Here the goal is a volume per atom of 12.480 Å³ for CuScO2 (P6_3/mmc), to within 0.030 Å³, by adjusting the biaxial strain in the (0001) plane. I did the calculations with PET-OMat-S in UPET 0.3.1. The only settings I can do runs at are -3, -2, -1 and 0 %.

My first run was at 0 %, which gives 13.061 Å³. At this point the value is too high. Since stretching a crystal usually gives it more volume, I moved to -2 %, which gave 12.675 Å³. Linearly, the last two runs point to about -3.0 %. I used -3 %, the nearest available setting, which comes out at 12.485 Å³. That is within the tolerance, so I stopped there.